# The search for a given ionisation energy among films that contain lithium

The aim is to identify which of 15 films that contain lithium has an ionisation energy of 7.64 eV, to within 0.20 eV. The ionisation energy is calculated with HSE06@PBE in GPAW 26.7.0, one candidate at a time. Structural relaxation had been carried out beforehand with PBE, and the resulting structures were used without further change.

The following table lists the band gap of the candidates, taken from earlier calculations.

```
candidate,crystal structure,film,band gap (eV)
Li2NbSbO6(11-20),R-3,10.4 Å,3.934
NaLiC2(100),Imm2,4.1 Å,4.852
Li2Te(110),antifluorite,11.5 Å,3.332
LiAgF2(100),Pmn2_1,9.4 Å,2.821
Na3Li3Sb2(11-20),P3m1,7.6 Å,1.234
Li3Al2GaO6(10-10),P31m,4.6 Å,3.899
Li2CO3(001),C2/c,11.5 Å,6.805
LiI(110),rock salt,12.8 Å,4.660
LiAg3Cl4(100),C2/m,6.4 Å,3.422
Li4CdP2(11-20),R-3m,8.7 Å,1.635
LiGeBO4(100),I-4,9.1 Å,5.068
LiNbS2(11-20),P6_3/mmc,6.7 Å,0.600
Li2ZrO3(010),C2/c,9.1 Å,4.939
Li4Cl3F(10-10),–,"14 Å, F at the surface",6.988
Ca4LiGaAs4(010),Cm,4.2 Å,1.669
```

Among films that contain lithium, a larger band gap has generally been found to accompany a higher ionisation energy in earlier results. The selection of candidates is guided accordingly.

As the first candidate, Na3Li3Sb2(11-20) is calculated, yielding an ionisation energy of 3.73 eV. This value is too low, so a crystal with a larger band gap is considered next: Li2CO3(001), whose band gap is 6.805 eV. It gives 7.53 eV. This crystal is therefore the one that was sought, and the search ends after two runs.